r2SCAN calculations in the unnamed plane-wave code, one candidate at a time, are used to find which of 13 films that contain nitrogen has a band gap of 0.857 eV to within 0.070 eV.

Known mean nearest-neighbour distances of the candidates, from earlier calculations:

| candidate | crystal structure | film | mean nearest-neighbour distance (Å) |
|---|---|---|---|
| V8N(100) | P4_2/mnm | 8.6 Å | 2.1998 |
| AlGaAsN(11-20) | P3m1 | 7.2 Å | 1.9933 |
| Y4HfN5(110) | I4/m | 21.3 Å | 2.3005 |
| Hf2AlN(11-20) | P6_3/mmc | 7.9 Å | 2.2998 |
| Li2SnN2(11-20) | P-3m1 | 9.8 Å | 2.0577 |
| Ti2CN(110) | P4/mmm | 8.6 Å | 2.0702 |
| Al2PN(11-20) | P3m1 | 8.7 Å | 1.9727 |
| TaMoCN(11-20) | P-6m2 | 7.2 Å | 2.0609 |
| Sc4AlInN6(010) | C2/m | 4.7 Å | 2.1295 |
| AlGa3P2N2(010) | Cm | 8.8 Å | 2.0055 |
| ScInN2(11-20) | P3m1 | 8.9 Å | 2.0737 |
| Al4PN3(11-20) | P3m1 | 6.5 Å | 1.8797 |
| Sc4AlN5(100) | I4/m | 10.4 Å | 2.0905 |

In earlier results for films that contain nitrogen, mean nearest-neighbour distance and band gap mostly move in opposite directions: a larger mean nearest-neighbour distance goes with a smaller band gap. The next candidate is chosen on that basis.

Starting with Sc4AlInN6(010): 0.000 eV. To bring the value up, AlGaAsN(11-20) is chosen for its smaller mean nearest-neighbour distance (1.9933 Å). Result: 0.868 eV. This crystal is the one that was looked for, and the search ends.